To find which of 9 crystals of space group P3m1 that contain sulfur reaches a minimum direct gap of 2.07 eV, to within 0.09 eV, the candidates go through HSE06 calculations in the unnamed plane-wave code one at a time. The atomic positions and cell shapes were taken from PBE relaxations done beforehand. What is known in advance is the mean atomic mass of each candidate, given in the following table.

```
candidate,mean atomic mass (u)
Zn2SeS,60.4
CaTiSO2,30.4
Cd2Hg2SeS3,100.1
Cd3SeS2,80.1
Zn3TeS2,64.6
MgZn3Se2S2,55.3
Zn4Hg4SeS7,85.5
Mg3SeS2,36.0
Cd3TeS2,88.2
```

Earlier results for crystals of space group P3m1 that contain sulfur show that those with a higher mean atomic mass mostly have a smaller minimum direct gap. This guides the choice of the next candidate.

1. We begin with Mg3SeS2. Its minimum direct gap comes out as 3.60 eV.
2. That is too high, so the next candidate should have a higher mean atomic mass: Zn3TeS2, at 64.6 u. It gives 1.17 eV.
3. A linear estimate from the last two results points to a mean atomic mass near 54.0 u. The closest remaining candidate is MgZn3Se2S2, with 55.3 u, and its result is 2.55 eV.
4. A straight line through the last two results puts the target at a mean atomic mass of about 58.5 u. Of the crystals left, Zn2SeS comes nearest, at 60.4 u, and gives 2.46 eV.

The search ends without a match. Going by the results so far and the rule that steered the search, the crystal sought should have a mean atomic mass between 60.4 u and 64.6 u, yet none of the untried candidates falls in that range. The closest result came from Zn2SeS, at 2.46 eV.